## Searching crystals of space group Immm for a target maximum zone-centre phonon frequency without LO shift

This page records a search among 14 crystals of space group Immm for a maximum zone-centre phonon frequency without LO shift of 136 cm⁻¹, with a tolerance of 20 cm⁻¹. Each candidate is calculated in turn with r2SCAN in the unnamed plane-wave code.

Earlier calculations provide the volume per atom for every candidate, shown here.

```
candidate,volume per atom (Å³)
VCu2,11.961
KAg2Cl3,24.081
Ta2VC3,10.491
TaCu2,13.677
TiMo3,15.616
TiSn3O8,11.680
Ge3SnO8,10.008
KIn2Cl3,32.120
KNa2Cl3,25.223
SrZn2O3,12.305
TiSi2,13.928
NbMo3,16.149
NbCu2,13.697
Li2NiO2,9.201
```

For crystals of space group Immm, previous results suggest that the maximum zone-centre phonon frequency without LO shift is usually lower when the volume per atom is larger. This steers the search.

1. The search begins with NbMo3, giving 268 cm⁻¹.
2. The result is too high. Choosing a larger volume per atom, we take KAg2Cl3, whose volume per atom is 24.081 Å³, and get 223 cm⁻¹.
3. This is above the target, so we move to a crystal with a larger volume per atom, namely KNa2Cl3 (25.223 Å³), which gives 222 cm⁻¹.
4. Too high, then, so we look for a larger volume per atom and pick KIn2Cl3 (32.120 Å³). The result is 143 cm⁻¹.

That makes this the crystal we were after, and the search is complete.